Which of the crystals of the CsCl type has the mean nearest-neighbour distance we want

We have 13 crystals of the CsCl type and want the one whose mean nearest-neighbour distance is 2.37 Å, within 0.03 Å. Each candidate gets its own SCAN calculation in VASP, one after another. Each candidate's mean atomic mass is already available, as listed here:

```
candidate	mean atomic mass (u)
ScAu	121
LiNb	50
ScAg	76
MnRh	79
AlRh	65
InPb	161
LiI	67
ScCu	54
CoSi	44
BaCd	125
MgPd	65
GaRu	85
PbSe	143
```

Earlier results for crystals of the CsCl type show that a higher mean atomic mass mostly goes with a larger mean nearest-neighbour distance, and we use that to pick the next candidate.

First up is BaCd, which gives 3.65 Å. The result is too high, so a crystal with a lower mean atomic mass comes next: LiNb, with a mean atomic mass of 50 u. It gives 2.71 Å. The value lies above the target. A crystal with a lower mean atomic mass should help, so CoSi (44 u) is next, giving 2.38 Å. That matches the target of 2.37 Å, so this is the crystal the search was after.